Strain along [1-100] under uniaxial stress needed for a chosen mean nearest-neighbour distance in Ti2CN (R-3m)

This search finds the strain along [1-100] under uniaxial stress for which the mean nearest-neighbour distance of Ti2CN (R-3m) equals 2.107 Å within 0.001 Å. Calculations: GFN1-xTB, tblite. The search is limited to 0, +1.5, +3 and +4.5 %. Runs at other settings are not possible.

A first calculation at 0 % returns 2.118 Å. The first run used an end setting and gave a value that was too high. Only settings on one side remain. The next is +1.5 %, which gives 2.114 Å. From the last two runs, a straight line hits the target at roughly +4.1 %. At +4.5 %, the closest setting, the result is 2.107 Å. The value is close enough. The search ends after three runs.